Solving for the pressure at which Zr3Ti2O10 (I4/mmm) reaches a target lattice parameter a

The pressure is varied for Zr3Ti2O10 (I4/mmm). The aim is a lattice parameter a of 3.558 Å, with a tolerance of 0.001 Å. LAMMPS computes each run with rigid-ion Morse. The search is limited to the settings 0, 1.5, 3 and 4.5 GPa.

First run: at 0 GPa, the value is 3.560 Å.

The value so far is too high. We know that pressure usually shortens the lattice parameters. The next setting is therefore 1.5 GPa. It gives 3.554 Å.

Setting 0 GPa and setting 1.5 GPa sit next to each other. Their results enclose 3.558 Å. Neither is within the tolerance. We report 0 GPa, which gives 3.560 Å. The target would be reached at about 0.5 GPa by linear interpolation.